This section looks for the share of Ti replaced by Nb at which the density of TiC (rock salt) comes to 6.389 g/cm³ (to within 0.100 g/cm³). The calculations use MACE-MPA-0 in MACE 0.3.16. Calculations can be run only at the following settings: 0, 25, 50, 75 and 100 %.

A first calculation at 75 % yields 7.002 g/cm³. The result exceeds the target, but it does not tell us which way to go. A second run at 100 % gives 7.636 g/cm³. From the last two runs, a linear estimate places the target near 51 %. The run at 50 %, the nearest available, yields 6.334 g/cm³. Since this is close enough to 6.389 g/cm³, the search ends at this point.